Tuning the volume per atom of GaCo (CsCl type) by biaxial strain in the (001) plane

Problem: find the biaxial strain in the (001) plane for which the volume per atom of GaCo (CsCl type) equals 12.00 Å³ within a tolerance of 0.01 Å³. Calculations use LAK in VASP 6.6.1. Consider only -4.5, -3, -1.5 and 0 %, since runs at any other setting are not possible here.

The run at -3 % returns 11.83 Å³. The value so far is too low. Since stretching a crystal usually gives it more volume, the next setting is 0 %. It gives 12.00 Å³. The value is accepted. In total, two runs were made.